## The Young's modulus of crystals of space group P2/m and the search for a target value

Which of 10 crystals of space group P2/m has a Young's modulus of 124 GPa, within 5 GPa? We calculated the Young's modulus with SevenNet-0 in SevenNet, one candidate at a time. Earlier calculations give the mean nearest-neighbour distance of every candidate. These values are listed below.

| candidate | mean nearest-neighbour distance (Å) |
|---|---|
| Cu3AuSn4 | 2.661 |
| Sn4TeSeS2 | 2.957 |
| Li2VGaO4 | 2.064 |
| FeNi2Cu | 2.453 |
| Ca3ZnCu2O6 | 2.076 |
| Al3Cu5 | 2.566 |
| TiIr3O8 | 1.985 |
| Li2VAlO4 | 2.011 |
| Li2VInO4 | 2.140 |
| Ni3Ag3Au2Sn4 | 2.686 |

Earlier results for crystals of space group P2/m show that those with a larger mean nearest-neighbour distance mostly have a lower Young's modulus. We used this to guide the choice. Cu3AuSn4 was calculated first. It gives 46 GPa. The result falls short of the target. Li2VInO4, with its smaller mean nearest-neighbour distance of 2.140 Å, gives 97 GPa. The value is too low. The next candidate, TiIr3O8, has a smaller mean nearest-neighbour distance of 1.985 Å and gives 186 GPa. A straight line through the last two results points to a mean nearest-neighbour distance near 2.093 Å. The nearest candidate left is Ca3ZnCu2O6 (2.076 Å), and it gives 143 GPa. The search ends here with no result. The mean nearest-neighbour distance sought lies between 2.076 Å and 2.140 Å, as follows from the computed values and the search rule. None of the uncomputed candidates falls in this window. The closest result remains that of Ca3ZnCu2O6, at 143 GPa, against a target of 124 GPa.